The question is which pressure gives RbF (rock salt) an entropy at 298 K of 40.6 J/(K·mol of atoms), allowing 0.2 J/(K·mol of atoms). It is settled by PBEsol calculations in Quantum ESPRESSO. The data cover the settings 0, 1, 2 and 3 GPa and no others.

At 1 GPa, the starting point, the result is 39.2 J/(K·mol of atoms). Since one run cannot show the direction, a second is made at 2 GPa after this low value. It returns 38.2 J/(K·mol of atoms). On a straight line through the previous two results the target falls at about -0.4 GPa. Running at 0 GPa, the nearest setting, gives 40.5 J/(K·mol of atoms). Here the result is close enough to 40.6 J/(K·mol of atoms) to fall within the tolerance, which ends the search.